We look for the pressure that brings the lattice parameter b of In2Cu2TeS3 (C2) to 5.631 Å within 0.005 Å, calculating with HSE06 in VASP. The possible settings for a run are limited to 0, 1, 2, 3 and 4 GPa, so the answer has to be found among these values.

At 2 GPa, the starting point, the calculation gives 5.676 Å.
The value so far is too high. Since pressure usually shortens the lattice parameters, the next run moves to 4 GPa, which gives 5.632 Å.
This value satisfies the tolerance, so the protocol stops at this point.